At which biaxial strain in the (001) plane does the volume per atom of Nb2SiC (P4/mmm) come to 13.38 Å³, to within 0.05 Å³? Calculations with PBEsol in SIESTA 5.4.2 are used to answer this. Calculations are available only at the following settings: -2, -1, 0, +1 and +2 %.

The initial setting is 0 %, and the corresponding result is 13.87 Å³. So far the result is too high. It is known that stretching a crystal usually gives it more volume. The search therefore moves to −2 %, which yields 13.41 Å³. With this result inside the tolerance, the search is complete after two runs.